Effective hole mass across crystals of three elements: search for a target value

We search 12 crystals of three elements for an effective hole mass of 0.74 mₑ, within 0.06 mₑ, running LAK in VASP on a single candidate at each step. The crystal structures come from a prior relaxation with r2SCAN.

Earlier calculations provide the following values of the minimum direct gap for the candidates.

| candidate | structure | minimum direct gap (eV) |
|---|---|---|
| GaInP2 | Pmn2_1 | 2.001 |
| TaNbO5 | P2/m | 2.369 |
| GeSnO4 | P312 | 3.237 |
| GaAlP2 | Cm | 2.459 |
| Ga2CdO4 | spinel | 2.654 |
| GaAlN2 | P3m1 | 3.468 |
| BSi2As | I-42d | 0.608 |
| Al2SbAs | R3m | 1.302 |
| Al3SbAs2 | Cm | 1.519 |
| ZrSi3O8 | Immm | 3.917 |
| Pb6SeS5 | P-6m2 | 1.879 |
| Zr2TiO6 | P-3m1 | 2.580 |

Earlier results for crystals of three elements show that those with a larger minimum direct gap mostly have a larger effective hole mass. This guides the choice of the next candidate.

The first candidate is GaInP2, with an effective hole mass of 0.26 mₑ.

Too low, so we turn to GaAlP2, whose minimum direct gap of 2.459 eV is larger. It gives 0.40 mₑ.

The last two results suggest, by a linear estimate, a minimum direct gap of about 3.571 eV, so the next candidate is GaAlN2 (3.468 eV). Its result is 0.73 mₑ.

With this result, the crystal matches the target, and the search finishes.